### Pressure as a control on the mean nearest-neighbour distance of Al3Pt2 (P-3m1)

We search for the pressure that brings the mean nearest-neighbour distance of Al3Pt2 (P-3m1) to 2.506 Å within 0.004 Å, using MEAM in LAMMPS 22 Jul 2025. Runs are available at 0, 5, 10 and 15 GPa and at no other setting.

The search begins at 0 GPa, which gives 2.582 Å. It is known that pressure usually brings the atoms closer together. As the present result is too high, the search continues with 5 GPa and finds 2.553 Å.

Drawing a straight line through the last two results places the target near 13.1 GPa. We take 15 GPa, the nearest setting we can use, and obtain 2.506 Å. This falls inside the tolerance, and no further run is needed.